This section describes a search: at which pressure does the volume per atom of ZrSiSe4 (P-4m2) come to 21.67 Å³, within 0.06 Å³? The calculations were done with PBEsol, using VASP 6.6.1. For this question the available settings are 0, 1, 2 and 4 GPa. Intermediate values cannot be run.

A first run at 0 GPa yields 22.27 Å³.

The result so far is too high, and pressure lowers the volume per atom. On that basis the search continues with 1 GPa, which returns 21.96 Å³.

The last two points, joined by a straight line, suggest about 1.9 GPa. We take the nearest available setting, 2 GPa, which gives 21.68 Å³.

With this result inside the tolerance, the search is complete. It took three runs in total.